Search over biaxial strain in the (110) plane for ScAl3 (Cu3Au type). Target volume per atom: 15.9 Å³ within 0.1 Å³. Each run is an r2SCAN calculation in the unnamed code. The choice is limited to -4.5, -3, -1.5 and 0 %. Runs at other settings are not possible.

Starting point: 0 %. Result: 17.1 Å³. Stretching a crystal usually gives it more volume. The value so far is too high. So -3 % is tried next. It gives 16.3 Å³.

A straight line through the last two runs reaches the target at about -4.5 %. The nearest available setting is -4.5 %. It gives 15.9 Å³. This lies within the tolerance. The search ends.